For ZnHgS2 (R3m), which biaxial strain in the (0001) plane brings the density to 5.78 g/cm³, within 0.01 g/cm³? We calculate it with PBE, using VASP. The available runs are at 0, +1, +2 and +3 % only.

Starting from 0 %, we obtain 5.85 g/cm³.
We are too high at the moment. We know that stretching a crystal usually lowers its density. That points to +2 %, which gives 5.70 g/cm³.
Fit a straight line to the last two results and the target lands at roughly +0.9 %. At +1 %, the nearest setting, we get 5.78 g/cm³.
This is close enough to 5.78 g/cm³, within the tolerance. The search ends after three runs.

Here are all of those runs together, in the order we ran them.

| strain (%) | density (g/cm³) |
|---|---|
| 0 | 5.85 |
| 2 | 5.70 |
| 1 | 5.78 |